A step-by-step screen of crystals that contain ruthenium for a wanted density

Suppose we need a crystal with a density of 9.6 g/cm³, within 0.5 g/cm³, and we have 10 crystals that contain ruthenium to choose from. The density is calculated with SevenNet-l3i5 in SevenNet 0.13.0, one candidate at a time. To guide the search, we use the mean atomic mass, which is already known for every candidate and is listed in the following table.

<table>
<tr><th>candidate</th><th>structure</th><th>mean atomic mass (u)</th></tr>
<tr><td>ScFe2RuO6</td><td>R3</td><td>35.4</td></tr>
<tr><td>Sr2RuBiO6</td><td>P4/mmm</td><td>58.1</td></tr>
<tr><td>ZrRuN2</td><td>R-3m</td><td>55.1</td></tr>
<tr><td>MgZrGaRu</td><td>F-43m</td><td>71.6</td></tr>
<tr><td>FeRuBi2O6</td><td>C2/m</td><td>67.1</td></tr>
<tr><td>PdRuSi2</td><td>Pmc2_1</td><td>65.9</td></tr>
<tr><td>RuRe</td><td>CsCl type</td><td>143.6</td></tr>
<tr><td>Pt2Ru</td><td>CdI2 type</td><td>163.7</td></tr>
<tr><td>IrRu</td><td>P-3m1</td><td>146.6</td></tr>
<tr><td>Ca3LiRuO6</td><td>R-3c</td><td>29.5</td></tr>
</table>

To choose among the candidates, we rely on earlier results for crystals that contain ruthenium. In those, a higher mean atomic mass has mostly been accompanied by a higher density.

We begin with Ca3LiRuO6, whose density comes out as 4.0 g/cm³. Since the result is too low, the next candidate should have a higher mean atomic mass. MgZrGaRu, at 71.6 u, gives 6.9 g/cm³. This is too low, so we next try a crystal with a higher mean atomic mass: RuRe, whose mean atomic mass is 143.6 u. It gives 16.6 g/cm³. At this point the search has come to an end without a match. Judging from the results so far and the rule that guided the search, the crystal we are looking for should have a mean atomic mass between 71.6 u and 143.6 u. However, none of the candidates we have not yet tried falls in that range, so there is nothing left to test. The closest result we obtained was that of MgZrGaRu, at 6.9 g/cm³, after three runs in total.